Which number of layers gives the wanted band gap for WMoO4 (Cm)

The band gap of WMoO4 (Cm) should come to 0.97 eV, within 0.02 eV. I search over the number of layers, with PBE+D3(BJ) in VASP. Runs are possible at 1, 2, 3 and 5 layers only.

First run, at 1 layer: 1.16 eV.

Since the first run sat at an extreme setting and gave too high a value, only one direction is left to search. The next run used 2 layers. It gave 0.96 eV.

That is within the tolerance, so I stop here.